Tuning the transverse strain of HfWO4 (P2_1/c) by strain along [010] under uniaxial stress

The aim is to find the strain along [010] under uniaxial stress at which the transverse strain of HfWO4 (P2_1/c) reaches 0.18 %, within 0.04 %. This is determined by calculations with PBE in SIESTA 5.4.2. No settings other than -1, -0.5, +0.5 and +1 % are accessible to calculation.

At +0.5 %, the first run yields -0.21 %.

At this stage the result was too low. It is known that a crystal that is stretched in one direction usually shrinks across it. Accordingly, the search moved to -1 %, where the calculated value was 0.41 %.

Drawing a straight line through the two latest results gives about -0.44 % for the target. The run is made at -0.5 %, the nearest available setting, and yields 0.21 %.

This result lies within the tolerance, and the search ended.